Question: which of 11 crystals of three elements has a maximum zone-centre phonon frequency without LO shift of 693.90 cm⁻¹, within 20.00 cm⁻¹? We calculate the maximum zone-centre phonon frequency without LO shift one candidate at a time, using PET-OMat-S in UPET 0.3.1.

For all candidates, the mean atomic mass is known in advance:

| candidate | mean atomic mass (u) |
|---|---|
| GaIn2Sb3 (P3m1) | 110.77 |
| In2AsP (P-4m2) | 83.88 |
| CrWN (P4/nmm) | 83.28 |
| VMo2N3 (Pmn2_1) | 47.48 |
| MnGaCo2 (Heusler) | 60.63 |
| In2MoO6 (P-31m) | 46.84 |
| Cd2SbCl (R-3m) | 95.51 |
| LaOs3Sn2 (P6/mmm) | 157.84 |
| FeCo2Ni (P2/m) | 58.10 |
| NiIrRu2 (P-6m2) | 113.26 |
| NaLaSi4 (Pmmm) | 45.71 |

Earlier results for crystals of three elements show a trend. Those with a higher mean atomic mass mostly have a lower maximum zone-centre phonon frequency without LO shift. We use this to guide the choice. The search begins with In2MoO6, which gives 733.76 cm⁻¹. The result is above the target. The next candidate should have a higher mean atomic mass. We take FeCo2Ni, whose mean atomic mass is 58.10 u, and get 293.51 cm⁻¹. Drawing a straight line through the last two results gives a mean atomic mass of about 47.86 u. We pick VMo2N3, whose mean atomic mass of 47.48 u is closest. It gives 647.70 cm⁻¹. Result: no match found. The search rule and the data so far put the mean atomic mass of the wanted crystal between 46.84 u and 47.48 u. Every remaining candidate falls outside that range. Closest result: In2MoO6, 733.76 cm⁻¹.